**Selecting from crystals of space group P4/mmm by minimum direct gap**

The search covers 12 crystals of space group P4/mmm. For each candidate, Quantum ESPRESSO 7.5 calculates the minimum direct gap with r2SCAN. The target is 2.01 eV, with a tolerance of 0.10 eV. The calculations start from structures that had already been relaxed with PBEsol.

The search uses the known mean atomic mass of each candidate, given below.

<table>
<tr><th>candidate</th><th>mean atomic mass (u)</th></tr>
<tr><td>KN3</td><td>20.28</td></tr>
<tr><td>NaLaTi2O6</td><td>35.36</td></tr>
<tr><td>BaSrO2</td><td>64.24</td></tr>
<tr><td>NaLiH2</td><td>7.99</td></tr>
<tr><td>ScTa2AgO7</td><td>56.97</td></tr>
<tr><td>NaAgCl2</td><td>50.44</td></tr>
<tr><td>Rb4KNaAu2O2</td><td>82.99</td></tr>
<tr><td>Rb2PdBr4</td><td>85.28</td></tr>
<tr><td>Ba2ZrTiO6</td><td>50.97</td></tr>
<tr><td>SrCdF4</td><td>46.00</td></tr>
<tr><td>Rb2Zr2O5</td><td>48.15</td></tr>
<tr><td>BaSrZr2O6</td><td>50.34</td></tr>
</table>

For crystals of space group P4/mmm, earlier results show a trend. Where the mean atomic mass is higher, the minimum direct gap is mostly smaller. The choice of candidates follows this trend. The first calculation is for Rb4KNaAu2O2. The minimum direct gap is 0.66 eV. The result lies below the target. The search moves to a lower mean atomic mass. The next candidate is ScTa2AgO7, with 56.97 u. It yields 2.01 eV. The target of 2.01 eV is met by this crystal. The search stops after two runs.